### Searching crystals of three elements for a target minimum direct gap

We search 12 crystals of three elements for a minimum direct gap of 2.972 eV, within 0.200 eV, calculating one candidate at a time with G0W0@PBE in VASP 6.6.1. The structures used here had first been relaxed with PBEsol.

The mean atomic mass of each candidate is already known and listed below.

```json
[
  {"candidate": "LiSbSe2 (R-3m)", "mean atomic mass (u)": 71.66},
  {"candidate": "SrHfS3 (cubic perovskite)", "mean atomic mass (u)": 72.46},
  {"candidate": "NaHO (Pbcm)", "mean atomic mass (u)": 13.33},
  {"candidate": "Si3GeO8 (Immm)", "mean atomic mass (u)": 23.74},
  {"candidate": "Si4GeSn (I-4m2)", "mean atomic mass (u)": 50.61},
  {"candidate": "ZnCdSe2 (P3m1)", "mean atomic mass (u)": 83.93},
  {"candidate": "YTaO4 (P2/c)", "mean atomic mass (u)": 55.64},
  {"candidate": "Ti3GeO8 (P2/m)", "mean atomic mass (u)": 28.69},
  {"candidate": "BiSbO4 (Cmmm)", "mean atomic mass (u)": 65.79},
  {"candidate": "CaLiP (P-62m)", "mean atomic mass (u)": 26.00},
  {"candidate": "TiPtSi (half-Heusler)", "mean atomic mass (u)": 90.34},
  {"candidate": "LiZnAs (half-Heusler)", "mean atomic mass (u)": 49.08}
]
```

For crystals of three elements, previous calculations show a trend: as the mean atomic mass rises, the minimum direct gap mostly falls. A higher mean atomic mass therefore suggests a smaller minimum direct gap.

The calculation for LiZnAs, the first candidate, gives 1.427 eV.

The last value is too low. A lower mean atomic mass points to Ti3GeO8, at 28.69 u, which gives 3.102 eV.

This crystal is therefore the one sought, and the search ends after two runs.